We search 9 crystals that contain yttrium for a band gap of 2.893 eV. The tolerance is 0.100 eV. Candidates are calculated one after the other with PW91 in VASP 6.6.1. We used structures relaxed with PBE. The table lists the mean atomic mass of each candidate, which is already known.

```
candidate,structure,mean atomic mass (u)
YZrHfTi,Cm,101.62
Y3ScO6,R3,40.77
YAlO3,cubic perovskite,32.78
LuYTi2O6,P4/mmm,45.56
CsYSO,Pmm2,67.47
YAlGe,Cmcm,62.84
YAl2InO6,R32,35.37
Y2Zr3Hf2Ti,Fmm2,107.04
YNbO4,P2_1,40.97
```

In earlier results for crystals that contain yttrium, a smaller band gap mostly comes with a higher mean atomic mass. Candidates are chosen with this in mind.

The first candidate is YAlGe. Its band gap comes out at 0.000 eV.

Below the target, the search moves to a lower mean atomic mass and takes YAlO3 (32.78 u). This gives 2.855 eV.

This crystal matches the target of 2.893 eV. No further candidates are needed.